### A search of crystals of space group Cm that contain nitrogen by density

Among 11 crystals of space group Cm that contain nitrogen, one with a density of 3.401 g/cm³ is wanted. Results within 0.400 g/cm³ count as a match. The density comes from PBEsol calculations in the unnamed code, done for one candidate after another.

The mean atomic mass does not need to be calculated. The table lists it for every candidate.

| candidate | mean atomic mass (u) |
|---|---|
| Sc2AlBN4 | 22.97 |
| SiGeSnN4 | 39.35 |
| Ti3NbCN3 | 36.32 |
| CuAg2SeC3S2N3 | 41.70 |
| Zr2NbSiN2 | 55.24 |
| HfTi2Nb3CN5 | 52.92 |
| TaWN2 | 98.20 |
| TaW2CN2 | 98.11 |
| Al4Sb3N | 60.90 |
| AlIn7N8 | 58.92 |
| B6SbN5 | 21.39 |

We use a trend to guide the search. For crystals of space group Cm that contain nitrogen, earlier results link a higher mean atomic mass to a higher density in most cases.

The search begins with TaW2CN2. Its density is 15.801 g/cm³.

Since the value is too high, the search moves to a lower mean atomic mass. The next candidate is Sc2AlBN4, with 22.97 u. It gives 3.463 g/cm³.

The result lies within the tolerance. This crystal is the answer, found after two runs.